**Which biaxial strain in the (0001) plane gives W2Mo2Se5S3 (P3m1) the density we want?**

Using GFN1-xTB in tblite, we search for the biaxial strain in the (0001) plane at which the density of W2Mo2Se5S3 (P3m1) equals 8.253 g/cm³ within 0.020 g/cm³. Keep in mind that runs exist for -3, -2, -1 and 0 % only.

The calculation at -2 % comes out at 8.113 g/cm³. So far the value is too low. Since stretching a crystal usually lowers its density, the next run uses -3 %, which gives 8.258 g/cm³.

That meets the target of 8.253 g/cm³ within the tolerance, and the search ends. By interpolation, the setting for exactly 8.253 g/cm³ is about -2.97 %.